**Searching crystals that contain cadmium for a given band gap**

We search 10 crystals that contain cadmium for a band gap of 1.88 eV, allowing 0.09 eV. The candidates are calculated one after another with PBE, using CP2K. All crystal structures had first been relaxed with PBEsol, and the calculations start from these. The mean atomic mass of every candidate is already known and is listed below.

```
candidate          mean atomic mass (u)
La2TiCdO6 (Fm-3m)                    53
V2CdO6 (C2/m)                        34
CdGeAs4P2 (P-6m2)                    68
Al2Cd4AgIr (R3m)                    100
CdHg2Te3 (Imm2)                     149
Cd5Te2Se2S (R3m)                    101
Mg3CdAg4 (Im-3m)                     77
MgIn4CdO8 (F-43m)                    52
MgCdSeS (P3m1)                       62
Mg2ZnCdW4O16 (C2)                    51
```

In crystals that contain cadmium, as earlier results show, the band gap is mostly smaller where the mean atomic mass is higher. This points to which candidate to take.

For the first candidate, Mg3CdAg4, the calculation gives 0.00 eV.

Too low. A lower mean atomic mass should help, so the next candidate is Mg2ZnCdW4O16, with a mean atomic mass of 51 u. It gives 3.14 eV.

A straight line through the last two results puts the target at a mean atomic mass of about 61 u. Among the remaining candidates, MgCdSeS comes nearest, with 62 u, and gives 1.71 eV.

The result is below the target. We therefore turn to a crystal with a lower mean atomic mass, namely La2TiCdO6 (53 u), and obtain 1.85 eV.

The search is therefore complete after four runs, and this crystal is the answer.